Among 12 films that contain zirconium, we look for one with a minimum direct gap within 0.100 eV of 2.844 eV. Calculations with PBE in VASP are run for one candidate at a time.

From earlier calculations we know the mean nearest-neighbour distance of each candidate. These values are collected below.

| candidate | crystal structure | film | mean nearest-neighbour distance (Å) |
|---|---|---|---|
| ZrTiO4(001) | P2_1 | 5.1 Å | 1.942 |
| ZrGeTe4(110) | Cmc2_1 | 7.7 Å | 2.737 |
| ZrHfO4(010) | Pc | 10.6 Å | 2.021 |
| MgZrN2(11-20) | R-3m | 9.7 Å | 2.111 |
| CaZrPN(11-20) | R3m | 3.5 Å | 2.231 |
| ZrHfS4(100) | I-4m2 | 5.1 Å | 2.425 |
| ZrSiO4(001) | I4_1/a | 10.6 Å | 1.745 |
| Zr2WO6(010) | – | 8 Å, W at the surface | 1.974 |
| Sr2ZrSnO6(100) | I4/m | 8.7 Å | 2.132 |
| Li2ZrO3(010) | C2/c | 9.1 Å | 1.939 |
| Ce2ZrO6(10-10) | P-3m1 | 6.6 Å | 2.117 |
| Zr5Se2O8(001) | – | 14 Å, Se at the surface | 2.149 |

The choice is guided by earlier results for films that contain zirconium, in which a larger mean nearest-neighbour distance mostly comes with a smaller minimum direct gap. The first candidate is Zr5Se2O8(001), with a minimum direct gap of 1.719 eV. The result is below the target. We therefore turn to a crystal with a smaller mean nearest-neighbour distance, namely Li2ZrO3(010) (1.939 Å), and obtain 3.149 eV. The linear estimate from the last two results is a mean nearest-neighbour distance of about 1.984 Å. Of the crystals left, Zr2WO6(010), at 1.974 Å, is nearest, and it gives 1.505 eV. This is too low, so the next candidate should have a smaller mean nearest-neighbour distance: ZrTiO4(001), with 1.942 Å. It gives 2.788 eV. This crystal meets the target of 2.844 eV within the tolerance, so it is the one we wanted.